At which pressure does the density of BaSrTi2O6 (Pm) reach 5.47 g/cm³, within 0.01 g/cm³? I answer this question with calculations using PBE in GPAW. Calculations are available only at the following settings: 0, 2, 4 and 6 GPa.

A first calculation at 4 GPa yields 5.55 g/cm³.

It is known that pressure raises the density. With the current value too high, this points me towards 0 GPa, where the result is 5.37 g/cm³.

A linear estimate from the last two results places the target near 2.2 GPa. I therefore ran at 2 GPa, the closest setting available, which gives 5.47 g/cm³.

That is close enough to 5.47 g/cm³, and the search is complete.